For 10 crystals of space group P-6m2, the volume per atom is not yet known. The crystal that reaches 7.0 Å³, within 0.4 Å³, is located by calculating the candidates successively with PBE in VASP. The candidates, together with their known mean atomic mass, are as follows:

\begin{tabular}{lr}
\hline
candidate & mean atomic mass (u) \\
\hline
Bi2S3 & 102.8 \\
Al3B2P & 22.3 \\
KCdCO3F & 32.9 \\
Zr5Cl & 81.9 \\
MoSi3 & 45.1 \\
Hf5S3 & 123.6 \\
Al2Pt & 83.0 \\
LiB7 & 10.3 \\
ZrTi2B3 & 36.6 \\
ScBSbP3 & 45.1 \\
\hline
\end{tabular}

The choice follows a trend seen in earlier results for crystals of space group P-6m2, in which a higher mean atomic mass mostly goes with a larger volume per atom.

Starting with ScBSbP3, one obtains a volume per atom of 18.2 Å³. Since the value is too high, LiB7 is calculated next, its mean atomic mass (10.3 u) being lower. The result is 7.3 Å³. Its value lies within the tolerance, and this crystal is accordingly the one that was sought. The search required two runs.